Mean nearest-neighbour distance among crystals that contain aluminium

Among 13 crystals that contain aluminium, which one has a mean nearest-neighbour distance of 2.5271 Å, within 0.0300 Å? Calculations with PET-OMat-S in UPET check one candidate at a time.

Each candidate's mean atomic mass is known in advance. It is given below.

| candidate | mean atomic mass (u) |
|---|---|
| K4Na2Al2As3P (Cm) | 42.67 |
| Hf2MnAl2Mo (Amm2) | 93.64 |
| Al2Ni3Cu3 (R-3m) | 52.59 |
| Al8As5P3 (Amm2) | 42.71 |
| Al2Ga2SiO8 (C2/m) | 26.88 |
| Al3Mo3Si2Ge (C2) | 55.29 |
| NbAlSe2O2 (Cmmm) | 51.64 |
| Y2ScAlN4 (R-3m) | 38.22 |
| AlInSbAs (P222_1) | 84.62 |
| AlGaIn2N4 (P-42m) | 47.80 |
| Al3Ga3Co2Pt2 (Pm) | 79.81 |
| Al2In3SbAs4 (R3m) | 81.99 |
| AlInAsP3 (P3m1) | 51.61 |

Earlier results for crystals that contain aluminium help here. In these, the mean nearest-neighbour distance is mostly larger when the mean atomic mass is higher.

First candidate: K4Na2Al2As3P. Result: 2.8507 Å. The result is above the target. We pick a crystal with a lower mean atomic mass. This is Al2Ga2SiO8, at 26.88 u. It gives 1.8312 Å. Linear estimate for the mean atomic mass: about 37.66 u. Nearest remaining candidate: Y2ScAlN4, with 38.22 u. Result: 2.2775 Å. Result: no crystal found. The runs so far and the search rule place the mean atomic mass between 38.22 u and 42.67 u. No untried candidate lies in that range. The closest value came from Y2ScAlN4, with 2.2775 Å.